**Longitudinal speed of sound across crystals of space group I4/mmm: finding a crystal with a set value**

Problem: which of 14 crystals of space group I4/mmm has a longitudinal speed of sound of 7.837 km/s, within 0.200 km/s? The longitudinal speed of sound is calculated for one candidate at a time with r2SCAN in VASP.

Here are the candidates together with their mean nearest-neighbour distance, taken from earlier calculations.

```json
[
  {"candidate": "WSi2", "mean nearest-neighbour distance (Å)": 2.5913},
  {"candidate": "BaCu2S2", "mean nearest-neighbour distance (Å)": 2.5653},
  {"candidate": "Ca4Bi2O", "mean nearest-neighbour distance (Å)": 2.7138},
  {"candidate": "Bi2SeO2", "mean nearest-neighbour distance (Å)": 2.5164},
  {"candidate": "InAu2", "mean nearest-neighbour distance (Å)": 2.8190},
  {"candidate": "V2Ga", "mean nearest-neighbour distance (Å)": 2.5694},
  {"candidate": "W2S5O", "mean nearest-neighbour distance (Å)": 2.1773},
  {"candidate": "V2Al", "mean nearest-neighbour distance (Å)": 2.5658},
  {"candidate": "Cr2Al", "mean nearest-neighbour distance (Å)": 2.4361},
  {"candidate": "V2In", "mean nearest-neighbour distance (Å)": 2.6290},
  {"candidate": "NbAl5Ni2", "mean nearest-neighbour distance (Å)": 2.4911},
  {"candidate": "MoSi2", "mean nearest-neighbour distance (Å)": 2.5861},
  {"candidate": "Sc2GaN3", "mean nearest-neighbour distance (Å)": 2.1495},
  {"candidate": "VCo2Si2", "mean nearest-neighbour distance (Å)": 2.3001}
]
```

Among crystals of space group I4/mmm, earlier results show that the longitudinal speed of sound is mostly lower where the mean nearest-neighbour distance is larger. This rule guides the search.

For NbAl5Ni2, the first candidate, the result is 7.331 km/s. Too low, then. Next is Cr2Al, whose mean nearest-neighbour distance of 2.4361 Å is smaller, and it yields 7.715 km/s. Since this crystal meets the target, the search is complete after two runs.